## Screening crystals that contain rubidium for a given minimum direct gap

The search looks among 11 crystals that contain rubidium for one with a minimum direct gap of 3.29 eV, within 0.10 eV. Each candidate is calculated in turn with r2SCAN in GPAW. Structure relaxation was done earlier, with PBEsol. The mean atomic mass of each candidate is already known. It is listed below.

| candidate | structure | mean atomic mass (u) |
|---|---|---|
| CsRbGe2I6 | Pm | 113 |
| RbBr2Cl | P4/mmm | 70 |
| RbAgS | P4/nmm | 75 |
| RbInBr4 | P2_1/c | 87 |
| CsRbGe2Br6 | Pm | 84 |
| Rb4PBr | P-6m2 | 75 |
| RbYS2 | R-3m | 60 |
| RbLiS | P4/nmm | 41 |
| Rb2MoO4 | spinel | 47 |
| Rb4SnS4 | P-43m | 65 |
| RbAgCl2 | P-3m1 | 66 |

Earlier results for crystals that contain rubidium suggest a rule. A higher mean atomic mass mostly comes with a smaller minimum direct gap. Candidates were chosen with this in mind. The search starts with RbAgS. The result is 1.16 eV. This lies below the target. A lower mean atomic mass is needed. Rb2MoO4 has 47 u and gives 4.95 eV. A straight line through the last two results puts the target at a mean atomic mass of about 59 u. Of the remaining candidates, RbYS2 comes nearest, with 60 u. It gives 3.35 eV. The crystal meets the condition. The search took three runs.